Among 14 crystals of three elements, which one has a band gap of 1.59 eV, to within 0.30 eV? Candidates are calculated one after the other with DSH in VASP 6.6.1. The atomic positions and cell parameters were fixed at the result of a preceding relaxation with r2SCAN.

The known values of mean atomic mass for the candidates are given below.

```
candidate  structure  mean atomic mass (u)
CdSO4           Cmcm                    35
Zn2TeSe        I-42d                    84
Ba3SrO4        Pm-3m                    70
K3TeF          Pm-3m                    53
Al3InN4         P3m1                    31
Ca4Bi2O       I4/mmm                    85
MgCN2           R-3m                    16
Mg5Se4S         Immm                    47
LiAlO2          R-3m                    16
BaCN2           R-3m                    44
MgZnS2           R3m                    38
KTaO3           Cmmm                    54
LiAlO2      P4_12_12                    16
KTaO3            R-3                    54
```

The selection of candidates is guided by earlier results for crystals of three elements, in which a higher mean atomic mass mostly goes with a smaller band gap.

The first calculation is carried out for Zn2TeSe and yields a band gap of 2.59 eV.

Since the result exceeds the target, the next candidate should have a higher mean atomic mass. Ca4Bi2O, at 85 u, is selected and yields 1.70 eV.

The value agrees with the target of 1.59 eV within the tolerance, so this crystal is the one being looked for.